AlN (wurtzite): lattice parameter c against share of Al replaced by In

At which share of Al replaced by In does the lattice parameter c of AlN (wurtzite) reach 4.99 Å, to within 0.04 Å? Calculations with PBEsol in the unnamed code answer this. Runs are possible only at 0, 16.7, 66.7, 83.3 and 100 %.

Starting at 16.7 %, the value comes out at 5.11 Å. The value is above the target. With only one run the direction is unclear, so 0 % is tried next, giving 4.98 Å.

This is close enough, and the search ends. By interpolation, the setting for exactly 4.99 Å is about 1.3 %.